The search covers 9 crystals of space group P4/mmm. Maximum zone-centre phonon frequency without LO shift is calculated successively with PBE in VASP until a value within 30.0 cm⁻¹ of 128.7 cm⁻¹ is found. Table: volume per atom per candidate, from earlier calculations.

| candidate | volume per atom (Å³) |
|---|---|
| InAu | 21.31 |
| TaMoC2 | 10.84 |
| YSc2AlN4 | 11.85 |
| Fe2CoNi | 11.50 |
| NbAlPb2O6 | 12.53 |
| NaLaHf2O6 | 13.82 |
| TiNbC2 | 10.76 |
| TaWGe2 | 17.65 |
| BaCaSn2O6 | 14.04 |

The choice of the next candidate follows a trend seen in earlier results for crystals of space group P4/mmm: a larger volume per atom mostly comes with a lower maximum zone-centre phonon frequency without LO shift.

For BaCaSn2O6, the first candidate, the calculation gives 757.4 cm⁻¹.

Too high. Next candidate with a larger volume per atom: InAu (21.31 Å³), result 83.5 cm⁻¹.

The value is too low. TaWGe2, whose volume per atom is smaller at 17.65 Å³, is calculated next and gives 256.9 cm⁻¹.

Status: no match. Expected volume per atom range, from the results so far and the search rule: 17.65 Å³ to 21.31 Å³. Untried candidates in that range: none. Closest result: InAu, with 83.5 cm⁻¹.